**Search over share of Zn replaced by Cd for a target effective electron mass of MgZn5O6 (P3m1)**

The question here is at which share of Zn replaced by Cd the effective electron mass of MgZn5O6 (P3m1) comes within 0.01 mₑ of 0.11 mₑ. I answered it with r2SCAN calculations in the unnamed plane-wave code. Before the calculations, the crystal structures had been relaxed with PBE. I can only run the calculation at the following settings: 0, 20, 60, 80 and 100 %.

A first calculation at 60 % gives 0.15 mₑ. Too high, but from one run alone I could not tell which way to move. A second run at 0 % gives 0.22 mₑ. Drawing a straight line through the last two points puts the target at about 94 %. At 100 %, the closest available setting, the result is 0.11 mₑ. The result meets the target of 0.11 mₑ within the tolerance, so the search ends after three runs.